Targeting a specified film height in ReMoS4 (single layer) through control of biaxial strain in its plane

The aim is to find the biaxial strain in its plane at which the film height of ReMoS4 (single layer) reaches 2.990 Å, within 0.020 Å. This is determined by a series of r2SCAN calculations in GPAW 26.7.0. Within this study, a crystal can be evaluated at 0, +1.5, +3 and +6 % only.

Starting at +3 %, one obtains 3.032 Å. The value is too high. Since one run alone does not indicate the direction, a further calculation is performed at 0 %. It yields 3.216 Å. The last step moved away from the target. The next run is therefore made on the other side, at +6 %, and gives 2.935 Å. Although 2.990 Å lies between the results for +3 % and +6 %, which are adjacent among the available settings, neither result falls within the tolerance. Of the two, +3 % comes closest, with 3.032 Å. Interpolating linearly gives an estimate of about +4.3 %.